NiSb2 (Pnnm) and thickness of a film with (001) faces: a step-by-step search for a wanted mean nearest-neighbour distance

Here we search for the thickness of a film with (001) faces that brings the mean nearest-neighbour distance of NiSb2 (Pnnm) to 2.443 Å, to within 0.002 Å. Each trial is a calculation with LDA in SIESTA. Only 5.8, 7.8, 9.7 and 11.7 Å are available as settings for the runs, and any answer must be chosen from among them.

At 5.8 Å, the starting point of the search, the result is 2.428 Å. Since the first run sat at the edge of the available settings and its value was too low, all remaining candidates lie on one side. Of these, 7.8 Å comes next, and it gives 2.438 Å. That step helped, though not enough. Going further, to 9.7 Å, we get 2.444 Å. That result is close enough to the target, 2.443 Å, and the search ends after three runs.